We searched for the biaxial strain in the (001) plane that brought the band gap of SiO2 (Pna2_1) to 5.71 eV, to within 0.02 eV, using PBE calculations in GPAW 26.7.0. Only a fixed set of settings was available for the simulations: -3, -1.5, 0, +1.5 and +3 %.

At 0 %, the starting point, the result was 5.65 eV. That was too low, and a single run could not show which way to go, so a second run followed at +1.5 %. It gave 5.55 eV. The last two runs, joined by a straight line, pointed to roughly −0.9 %. At −1.5 %, the closest setting on offer, the result was 5.70 eV. This result fell within the tolerance, so no further runs were needed. In all, the search took three runs.

For reference, the runs appear below in the sequence in which they were performed.

| strain (%) | band gap (eV) |
|---|---|
| 0 | 5.65 |
| 1.5 | 5.55 |
| −1.5 | 5.70 |